# Required biaxial strain in the (001) plane for a given volume per atom of In2CdO4 (spinel)

I need the biaxial strain in the (001) plane at which In2CdO4 (spinel) has a volume per atom of 13.978 Å³, with a tolerance of 0.010 Å³. To find it I ran PET-MAD-S 1.6 calculations in UPET at several settings. My runs are limited to -1.5, -0.75, 0, +0.75 and +1.5 %.

Starting point: 0 %, with a result of 13.874 Å³. Status: the value is too low. From physics, stretching a crystal usually gives it more volume. I therefore ran +0.75 % next, which returned 13.930 Å³.

The straight line through the last two results meets the target at about +1.39 %. At +1.5 %, the closest setting, the result is 13.983 Å³. That meets the target within tolerance. I ended the search after three runs.

All runs from the steps above appear below in chronological order.

| strain (%) | volume per atom (Å³) |
|---|---|
| 0 | 13.874 |
| 0.75 | 13.930 |
| 1.5 | 13.983 |